This entry searches 16 crystals of space group P3m1 for one with a band gap of 0.87 eV, within 0.10 eV. Each candidate is calculated in turn with GLLB-SC in GPAW. Each crystal structure had first been relaxed with LDA, and these calculations build on that. Each candidate's mean atomic mass is already available, as listed here.

```
candidate  mean atomic mass (u)
Pb3TeSeS                  143.4
Si7GeC8                    22.8
HfSiC2                     57.6
Al2AsP                     40.0
Cd5HgTe6                  127.4
Ge3TeSeS                   76.1
Cd2TeSe                   107.8
Cd8SeS7                    75.2
Si7PbC8                    31.2
Si7SnC8                    25.7
MgCdTe2                    98.0
MgCdS2                     50.2
Zn3TeS2                    64.6
HgPbTeSe                  153.6
ZnHgS2                     82.5
Cd2SeS                     84.0
```

Earlier results for crystals of space group P3m1 show that those with a higher mean atomic mass mostly have a smaller band gap, which helps guide the choice. The first crystal calculated is MgCdS2. Its band gap is 3.79 eV. That is too high, so the next candidate has a higher mean atomic mass: Pb3TeSeS, with 143.4 u. It gives 0.84 eV. That is close enough to 0.87 eV, which makes this the crystal the search was after.